### Finding the biaxial strain in the (110) plane at which AlCuS2 (I-42d) reaches a target maximum zone-centre phonon frequency without LO shift

For AlCuS2 (I-42d), the aim is to find the biaxial strain in the (110) plane at which the maximum zone-centre phonon frequency without LO shift comes to 452 cm⁻¹, within 2 cm⁻¹, using HSE06 calculations in the unnamed code. Only the settings -3, -1.5, 0, +1.5 and +3 % were available for the runs.

A first run is made at 0 % and gives 443 cm⁻¹. The value is too low. Which way to move is not yet known from one run, so +3 % is tried next and gives 425 cm⁻¹. A straight line through the last two runs reaches the target at about -1.5 %. The nearest available setting is -1.5 %, and it gives 453 cm⁻¹. Here the tolerance is met, and the search stops after three runs in total.